I am looking for a crystal among 13 crystals of three elements whose volume per atom is 21.8 Å³, give or take 0.6 Å³. Each candidate is calculated separately with LDA in SIESTA.

For each candidate I already have the mean atomic mass:

| candidate | mean atomic mass (u) |
|---|---|
| GeSb2Se4 (R-3m) | 90 |
| MgZnS2 (R-3m) | 38 |
| MgGeSb2 (R3m) | 85 |
| MgIn2Se4 (spinel) | 81 |
| GePb6C5 (P31m) | 115 |
| Si2SnO6 (C222) | 30 |
| BaZr3O6 (R32) | 51 |
| ZrSn3S8 (P2/m) | 59 |
| TiPN3 (Amm2) | 24 |
| BaSrCl4 (P4/mmm) | 61 |
| YMn2Al3 (P6/mmm) | 47 |
| CoNi2Sn6 (I4/mmm) | 99 |
| Al2Co5Cu (P3m1) | 52 |

My choice follows a trend from earlier results for crystals of three elements: a higher mean atomic mass mostly means a larger volume per atom. First run: Si2SnO6, giving 15.6 Å³. That is too low, so the next candidate should have a higher mean atomic mass. I chose ZrSn3S8, whose mean atomic mass is 59 u. It gives 21.6 Å³. The result meets the target value 21.8 Å³, so this is the crystal I was looking for.